### Identification of a crystal with a specified maximum zone-centre phonon frequency without LO shift among crystals of space group R3m

A crystal with a maximum zone-centre phonon frequency without LO shift of 473.4 cm⁻¹, within a tolerance of 20.0 cm⁻¹, is sought among 10 crystals of space group R3m. Calculations are performed one crystal at a time, with PBE in CP2K.

The following values of bulk modulus were taken from earlier calculations on the candidates.

```
candidate  bulk modulus (GPa)
In4AsP2N                   61
GaAuTe2                    44
LiGaTe2                    25
CsRbICl                    10
TaGaC2                    160
InAlSb2                    42
KLaTeS                     30
YGaN2                     118
GeSnPb2                    33
Ge3C                       82
```

For crystals of space group R3m, earlier results indicate that the maximum zone-centre phonon frequency without LO shift is mostly higher where the bulk modulus is higher. The candidates are chosen on this basis. The search begins with Ge3C, giving 591.9 cm⁻¹. As the last result is too high, In4AsP2N, with a lower bulk modulus (61 GPa), was calculated next and gave 468.2 cm⁻¹. The target of 473.4 cm⁻¹ is thereby met within the tolerance, and this crystal is identified as the one sought.